# Searching crystals of space group I-4m2 for a target elastic constant C12

Here the aim was an elastic constant C12 of 38 GPa, within 2 GPa, among 10 crystals of space group I-4m2. Each candidate was calculated in turn at the PET-OMAD-S level in UPET.

Earlier calculations provide the volume per atom for every candidate, as given below.

| candidate | volume per atom (Å³) |
|---|---|
| Zn5Te2SeS2 | 23.2 |
| MgCd2Te2S | 30.5 |
| WGeO4 | 13.8 |
| TaWMo2Si8 | 13.6 |
| VWMo2Si8 | 13.1 |
| NbWMo2Si8 | 13.6 |
| AlGa2SbP2 | 22.8 |
| VMoC | 11.6 |
| Al2InAs3 | 24.5 |
| Si5Ge3C2 | 16.1 |

Earlier results for crystals of space group I-4m2 show that those with a larger volume per atom mostly have a lower elastic constant C12, and this trend guided the choice of candidates. With VWMo2Si8 as the first candidate, the elastic constant C12 is 60 GPa. Next, Si5Ge3C2 was chosen for its larger volume per atom of 16.1 Å³, since the previous value was too high. It yields 55 GPa. From the last two results, a straight line meets the target at a volume per atom of roughly 26.3 Å³. Among those left, Al2InAs3 is nearest with 24.5 Å³, and its result is 28 GPa. Assuming a linear relation between the last two points, the target corresponds to a volume per atom of roughly 21.4 Å³. Among the candidates left, AlGa2SbP2 is closest at 22.8 Å³, and it yields 31 GPa. With the results in hand and the search rule applied, the wanted crystal is expected to have a volume per atom between 16.1 Å³ and 22.8 Å³. Among the candidates not yet tried, none lies in that range, and the search therefore ends here. The closest value was found for AlGa2SbP2, namely 31 GPa.